This search concerns Ga8As7P (Cm). We want the shear strain between [001] and [010] at which its mean nearest-neighbour distance is 2.4450 Å, within 0.0009 Å. All runs use PBE in VASP. You can run the calculation at 0, +1.8, +3.6 and +5.4 %, but at no other setting.

At 0 %, the first run gives 2.4618 Å. The first setting was at the edge of the range. Its result is too high. The remaining settings all lie on one side of it. Next comes +3.6 %, which gives 2.4506 Å. A straight line through the last two points crosses the target near +5.4 %. The closest setting we can run is +5.4 %. It gives 2.4446 Å. The result is within the tolerance. The search is done.

The following table gives each run from the steps above, in the order they were made.

```
strain (%)  mean nearest-neighbour distance (Å)
0                                        2.4618
3.6                                      2.4506
5.4                                      2.4446
```